### Finding the thickness of a hydrogen-capped film with (10-10) faces that gives C (P6_3/mmc) a target minimum direct gap

This search looks for the thickness of a hydrogen-capped film with (10-10) faces that brings the minimum direct gap of C (P6_3/mmc) to 7.67 eV within 0.04 eV, using DFTB+ with non-SCC DFTB+LJ. The settings available for a run are 4.4, 8.7, 13.1 and 17.4 Å, and nothing in between.

To begin, we calculate at 4.4 Å. The result is 8.68 eV. With the first run at the end of the range already too high, every remaining candidate lies on one side. The workflow picks 8.7 Å and obtains 7.93 eV. The last step went the right way but not far enough, so we go further, to 17.4 Å. It gives 7.58 eV. With the target bracketed by 8.7 Å and 17.4 Å, we pick 13.1 Å from the range between them and obtain 7.68 eV. This is within the tolerance of the target, so the search stops here.

The runs described above are collected below in the order they were made.

| thickness (Å) | minimum direct gap (eV) |
|---|---|
| 4.4 | 8.68 |
| 8.7 | 7.93 |
| 17.4 | 7.58 |
| 13.1 | 7.68 |